### Finding the pressure at which MoN (NiAs type) reaches a chosen change in volume per atom

Using VASP with PBE, several runs were made to find the pressure at which MoN (NiAs type) has a change in volume per atom of −1.6 %, allowing a difference of 0.1 %. Calculations can only be carried out at the following settings: 2.5, 5, 7.5 and 10 GPa.

The search starts at 7.5 GPa, where the result is −2.0 %. The result lies below the target, but with only one run it is not clear which way to move. A second run at 10 GPa gives −2.7 %. The last two results suggest, using a straight line, that the target lies at about 6.1 GPa. The run at 5 GPa, the nearest available setting, gives −1.4 %. No setting gives a result within the tolerance. The settings 5 GPa and 7.5 GPa are next to each other, and the target of −1.6 % falls between their results. Of the two, 5 GPa comes closest with −1.4 %, and a linear interpolation places the target at roughly 5.8 GPa.